The question is at which strain along [110] under uniaxial stress the volume per atom of AlSb (zinc blende) reaches 29.10 Å³, within 0.02 Å³. Calculations with r2SCAN+rVV10 in VASP 6.6.1 answer it. We can run calculations at the following settings only: -1.6, -0.8, 0, +0.8 and +1.6 %.

The first run is at 0 %. It gives 29.32 Å³.

The current value is too high. From physics, stretching a crystal usually gives it more volume. The search therefore moves to −1.6 %. This run gives 29.09 Å³. This is within the tolerance of the target. The search stops here.